This section looks for a crystal among 15 crystals of four elements whose volume per atom is 20.691 Å³, within 0.600 Å³. Candidates are calculated one after another with PBE in VASP. The following table lists the known mean atomic mass of each candidate.

| candidate | structure | mean atomic mass (u) |
|---|---|---|
| TmAl6Fe2Co4 | Immm | 52.17 |
| NaLaTi2O6 | P4/mmm | 35.36 |
| YScAl2N4 | P3m1 | 30.48 |
| Cu2AgAuSn4 | P3m1 | 113.35 |
| InCoAu2Bi | P3m1 | 155.33 |
| SiGeSn2O8 | Immm | 38.84 |
| SrLi2HfGe2 | P-62m | 70.88 |
| Sc6GaIn2N9 | P-31m | 38.62 |
| Ga2B2Sb3P | Fmm2 | 69.67 |
| SrMgTeSe | R3m | 79.62 |
| Li2GaPTe | P4/mmm | 48.44 |
| Mg8Te3SeS4 | P3m1 | 49.03 |
| Cu2GePbO4 | P-3m1 | 58.86 |
| Cs2AlCuCl6 | P4/mmm | 56.90 |
| CoNi2IrSi4 | P2_1/m | 60.11 |

Earlier results for crystals of four elements show that those with a higher mean atomic mass mostly have a larger volume per atom. This guides the choice of candidates.

The search begins with InCoAu2Bi, which gives 22.428 Å³.

Too high. The search turns to SrMgTeSe, whose mean atomic mass of 79.62 u is lower, and finds 28.851 Å³.

This does not fit the rule of thumb: the result for SrMgTeSe is further from the target, showing that mean atomic mass alone does not settle it. The search continues. Since the value is above the target, a candidate with a lower mean atomic mass is chosen: Sc6GaIn2N9, at 38.62 u. Its result is 11.689 Å³.

A linear estimate from the last two results gives a mean atomic mass of about 60.13 u. With 60.11 u, CoNi2IrSi4 is the closest of the remaining crystals, and it yields 12.785 Å³.

The result falls short of the target. Moving to a higher mean atomic mass, the next candidate is SrLi2HfGe2 (70.88 u), which gives 20.394 Å³.

This crystal is the one that was looked for, found after five runs.